**Finding a target substitution energy among bismuth-doped crystals**

We look for a crystal with a substitution energy of 1.3 eV, within 0.3 eV. There are 13 bismuth-doped crystals to choose from. Each candidate is calculated on its own, with PET-OMAD-S in UPET. Earlier calculations provide one more number per candidate, the change in volume per atom. See the table.

```
candidate  crystal structure                      defect  change in volume (%)
Ni3Si             Cu3Au type  Bi-doped, cell of 32 atoms                 3.486
Ge3Sn3N8                Imm2  Bi-doped, cell of 28 atoms                 4.173
CdSnSb2                  R3m  Bi-doped, cell of 28 atoms                 0.881
WMoN2                   Pmm2  Bi-doped, cell of 32 atoms                 4.051
SnSb               rock salt  Bi-doped, cell of 32 atoms                 0.752
CdPbSe2                 R-3m  Bi-doped, cell of 28 atoms                 0.000
CuInS2                 I-42d  Bi-doped, cell of 32 atoms                 3.683
MoP                  WC type  Bi-doped, cell of 36 atoms                 2.737
Si2Ge3C                 P3m1  Bi-doped, cell of 24 atoms                 3.557
Te                    P3_221  Bi-doped, cell of 27 atoms                 0.130
ZrTi2N3                 Immm  Bi-doped, cell of 30 atoms                 4.576
TiMoN2                 P-6m2  Bi-doped, cell of 36 atoms                 3.807
MgSnAsP           I2_12_12_1  Bi-doped, cell of 32 atoms                 1.076
```

We use a trend from earlier results. In bismuth-doped crystals, a larger change in volume per atom usually comes with a higher substitution energy.

Candidate 1 is Bi-doped Ge3Sn3N8. We get a substitution energy of 1.9 eV. Too high. We move to a smaller change in volume per atom and choose Bi-doped TiMoN2, whose change in volume per atom is 3.807 %. The result is 7.6 eV. Bi-doped TiMoN2 gives a result further from the target. This contradicts the rule of thumb. Other things besides the change in volume per atom matter. We keep searching. We were above the target. Following the rule of thumb, we tried Bi-doped CdPbSe2, whose change in volume per atom of 0.000 % is smaller. The result was 0.4 eV. A linear estimate from the last two results gives a change in volume per atom of about 0.476 %. Among the crystals left, Bi-doped SnSb is nearest, at 0.752 %. It gives 0.2 eV. The rule of thumb fails for Bi-doped SnSb. Its result moved away from the target. So the change in volume per atom alone does not decide it. We go on. A candidate with a larger change in volume per atom should bring the value up. The next one is Bi-doped MgSnAsP, whose change in volume per atom is 1.076 %, and it gives 1.2 eV. This is the crystal we were looking for.